**Search among crystals that contain potassium for a target band gap**

Which of 8 crystals that contain potassium has a band gap of 0.440 eV, within 0.090 eV? The band gap is calculated for one candidate at a time, with PBE in ABINIT 10.8.3. Values of the formation energy from earlier calculations are given below for all candidates.

```
candidate                 formation energy (eV/atom)
KNbO3 (P4mm)                                   -2.51
K2WBr2Cl4 (I4/mmm)                             -1.27
K3Cr2AgO8 (P-3m1)                              -1.80
KCl (rock salt)                                -2.01
KCuO (P4/mmm)                                  -0.86
KNbO3 (cubic perovskite)                       -2.50
Rb3K3Ag2O2 (P-4m2)                             -0.55
K2SnI4BrCl (I4mm)                              -1.09
```

For crystals that contain potassium, earlier results indicate that the band gap mostly falls as the formation energy rises. Candidates were therefore chosen on this basis.

For the first candidate, KNbO3 (P4mm), a value of 1.596 eV is found. A crystal with a higher formation energy is required, as the last value is too high. K3Cr2AgO8, whose formation energy is -1.80 eV/atom, yields 2.396 eV. The result for K3Cr2AgO8 has moved away from the target, against the rule of thumb, so the formation energy is not all that counts. The search is continued. A crystal with a higher formation energy is required, as the last value is too high. KCuO, whose formation energy is -0.86 eV/atom, yields 0.400 eV. The target 0.440 eV is thereby met, so this crystal was taken as the one looked for.